Which of 8 crystals that contain zinc has a maximum zone-centre phonon frequency without LO shift of 306 cm⁻¹, within 20 cm⁻¹? The maximum zone-centre phonon frequency without LO shift is calculated for one candidate at a time, with SevenNet-0 in SevenNet. The following table shows the volume per atom for each candidate, taken from earlier calculations.

| candidate | volume per atom (Å³) |
|---|---|
| CaZn2CdO4 (Pm) | 14.434 |
| Zn2Ge2Pb (I4/mmm) | 20.961 |
| Zn2Hg2Te3Se (Pm) | 31.564 |
| Zn2SiO4 (Cmmm) | 9.980 |
| Mg3Zn2CdO6 (Pm) | 13.066 |
| Sc2Zn2O5 (P6_3/mmc) | 12.653 |
| ZnO (wurtzite) | 12.411 |
| Zn4PbS5 (R3m) | 22.440 |

Earlier results for crystals that contain zinc suggest a rule. A larger volume per atom mostly comes with a lower maximum zone-centre phonon frequency without LO shift. Candidates were chosen with this in mind.

The first calculation, for Zn2Hg2Te3Se, gives 162 cm⁻¹.

This is too low. A crystal with a smaller volume per atom is next. This is Zn4PbS5, with a volume per atom of 22.440 Å³. It gives 314 cm⁻¹.

This crystal is therefore the one sought.